A target Young's modulus among crystals of space group Immm that contain nitrogen

Sought: a crystal among 12 crystals of space group Immm that contain nitrogen with a Young's modulus of 200 GPa, to within 9 GPa. Calculations use MACE-MPA-0 in MACE 0.3.16, one candidate after another. Each candidate's volume per atom is known from earlier calculations and appears in the following table.

```
candidate   volume per atom (Å³)
Nb2VCN2                   10.360
Ti4VCN4                    9.431
HfTi2CN2                  10.484
Th2CoN3                   14.238
Sc2AlN3                   10.506
Hf2TiNb2N5                11.030
LuSc2N3                   12.180
Th2ZnN3                   14.909
Y2Sc3N5                   12.880
Y2Sc5N7                   12.539
Zr2MoN3                   11.618
YIn2N3                    13.636
```

Earlier results for crystals of space group Immm that contain nitrogen link volume per atom and Young's modulus: where the volume per atom is larger, the Young's modulus is mostly lower. This rule guides the search.

The search starts with YIn2N3, which gives 222 GPa. That is too high, so a crystal with a larger volume per atom comes next: Th2CoN3, with 14.238 Å³. It gives 206 GPa. Its result matches the target of 200 GPa within the tolerance, and the search stops after two runs.